Searching among crystals that contain bromine for a prescribed degree of spin polarisation near the Fermi level

The question is which of 10 crystals that contain bromine has a degree of spin polarisation near the Fermi level of 13.7 %, to within 3.0 %. The degree of spin polarisation near the Fermi level is calculated for one candidate at a time with GPAW 26.7.0 at the PBE+D3(BJ) level.

The following table lists the known mean atomic mass of all candidates.

```
candidate            mean atomic mass (u)
VSbAs2Br2 (P-6m2)                   80.39
NbVAs2Br2 (Cm)                      75.58
MoBr3 (P6_3/mcm)                    83.92
VSBrCl (Imm2)                       49.59
OsI2Br2 (Cmmm)                     120.77
Fe2PBr (P4mm)                       55.64
VBrO (Pmmn)                         48.95
VPBr (P3m1)                         53.94
VTeBrCl (Imm2)                      73.47
Sr2CoBr2O2 (I4/mmm)                 60.85
```

In earlier results for crystals that contain bromine, the mean atomic masses and degrees of spin polarisation near the Fermi level have mostly moved in opposite directions, a higher mean atomic mass usually meaning a lower degree of spin polarisation near the Fermi level. The selection follows this pattern.

The first candidate is VPBr, whose degree of spin polarisation near the Fermi level comes out at 95.8 %. As the result exceeds the target, the next candidate should have a higher mean atomic mass. OsI2Br2, with 120.77 u, yields 13.6 %. This is the crystal that was looked for, and no further candidates need be examined.